# Which of the crystals that contain arsenic has the effective electron mass we want?

We search 15 crystals that contain arsenic for one with an effective electron mass of 0.39 mₑ, allowing 0.02 mₑ either way. Each candidate is calculated on its own, with LDA in VASP. The table below lists the band gap for each candidate, taken from earlier calculations.

\begin{tabular}{lrr}
\hline
candidate & structure & band gap (eV) \\
\hline
GaIn2AsP2 & P3m1 & 0.38 \\
LiBeAs & P4/nmm & 0.92 \\
Al2SbAs & R3m & 0.43 \\
LiAsSe2 & Cm & 0.33 \\
Al3GaSbAs3 & Cm & 0.84 \\
AlGa6InAs6P2 & Cm & 0.58 \\
CsZnBAsPO8 & P1 & 4.01 \\
AsPI6 & R3 & 1.74 \\
Al2SbAs & Pmn2\_1 & 0.73 \\
GaIn7As2P6 & Pm & 0.36 \\
Ga4AsP3 & Pmm2 & 1.21 \\
Al3GaAsP3 & R3m & 1.24 \\
AlGa2In2As5 & Cm & 0.33 \\
In4AsP3 & Pmm2 & 0.31 \\
Ba6Na2BiAsO12 & R-3 & 2.04 \\
\hline
\end{tabular}

To choose well, we use what earlier results show for crystals that contain arsenic, namely that a larger band gap mostly comes with a larger effective electron mass. For Ga4AsP3, the first one we try, the effective electron mass is 0.34 mₑ. We are below the target, which points to a larger band gap. The next candidate is AsPI6, with a band gap of 1.74 eV, and it gives 0.40 mₑ. This crystal meets the target of 0.39 mₑ, so no more candidates need to be checked. In total the search took two runs.